## Matching a wanted band gap among crystals that contain silicon

This section looks for one among 12 crystals that contain silicon with a band gap of 0.9 eV, within 0.2 eV. Candidates are calculated one at a time with LDA in GPAW. These calculations start from structures relaxed with HSE06. The table below lists the mean atomic mass of each candidate. These values are already known.

```
candidate       structure  mean atomic mass (u)
CdCuAgSiTe4           I-4                   103
ZnSiP2              I-42d                    39
ZnSiN2             Pna2_1                    30
ZnSiAsP        I2_12_12_1                    50
MgGa2SiAs4          I-42m                    61
SiO2               C222_1                    20
RuSi                P2_13                    65
NbCoSi       half-Heusler                    60
SiO2                 C2/m                    20
CuAgHgSiTe4           I-4                   114
Cu2HgSiS4           I-42m                    61
SiSn               P6_3mc                    73
```

Among crystals that contain silicon, the mean atomic mass and the band gap mostly move in opposite directions. So a higher mean atomic mass points to a smaller band gap. This guides the next choice.

The search starts with CuAgHgSiTe4. It gives 0.0 eV. The value is too low. So the search moves to a lower mean atomic mass. The next candidate is CdCuAgSiTe4 (103 u), which gives 0.1 eV. This lies below the target. A crystal with a lower mean atomic mass is tried next: SiSn, at 73 u. The result is 0.3 eV. The result is too low. The next candidate is MgGa2SiAs4, with a lower mean atomic mass of 61 u. It gives 0.6 eV. A straight line through the last two results puts the target at a mean atomic mass of about 49 u. Of the candidates left, ZnSiAsP comes nearest, at 50 u. It gives 1.1 eV. So this crystal meets the target of 0.9 eV. The search stops.